A value of the strain along [100] under uniaxial stress is sought for which Ta2FeRuPb4O12 (I4/mmm) has a volume per atom of 13.276 Å³, within 0.006 Å³. The volume per atom is calculated with MACE-MPA-0 using MACE 0.3.16. Only the settings -3, -2, -1 and 0 % can be used for runs.

Starting at 0 %, the calculation yields 13.321 Å³. Because stretching a crystal usually gives it more volume, a value that is too high indicates on which side the search should continue. Accordingly, −2 % is tried next, and 13.240 Å³ is obtained.

A linear estimate from the last two results places the target near −1.1 %. The closest setting available is −1 %, which yields 13.280 Å³. The tolerance is met, and no further runs are needed. In all, three runs were made.